The goal: among 13 crystals that contain aluminium, find a density of 3.6 g/cm³. Within 0.2 g/cm³ is fine. The density comes from mBEEF, run in VASP, candidate by candidate.

What we know going in is the mean atomic mass of every candidate:

| candidate | structure | mean atomic mass (u) |
|---|---|---|
| Zn2Al3 | P-3m1 | 42.34 |
| Al2Ni | P2_1/m | 37.55 |
| AlGaBi2 | R3m | 128.67 |
| Al2AsP | P-4m2 | 39.96 |
| Al2HgTe4 | P-42m | 109.28 |
| Al5Cu | Pmmm | 33.08 |
| Al2SnPbO6 | P4/mmm | 47.59 |
| Al3NiRu2 | P4/mmm | 56.96 |
| ZnAlPS | R3m | 38.85 |
| GaAl3As4 | P-43m | 56.29 |
| Li2Al2SeS3 | C2 | 30.37 |
| Al2GaP3 | I-4m2 | 36.10 |
| GaAlP2 | R3m | 39.66 |

Earlier results on crystals that contain aluminium tell us something. Mean atomic masses and densities mostly rise together there. A higher mean atomic mass points to a higher density. That guides the search.

Start with Li2Al2SeS3. It comes out at 2.5 g/cm³. Too low. So next we want a higher mean atomic mass. That's Al2SnPbO6, at 47.59 u. It gives 7.6 g/cm³. A linear estimate from the last two results says: mean atomic mass near 34.08 u. The nearest candidate left is Al5Cu, with 33.08 u. Result: 3.7 g/cm³. That matches 3.6 g/cm³. This is the one. It took three runs.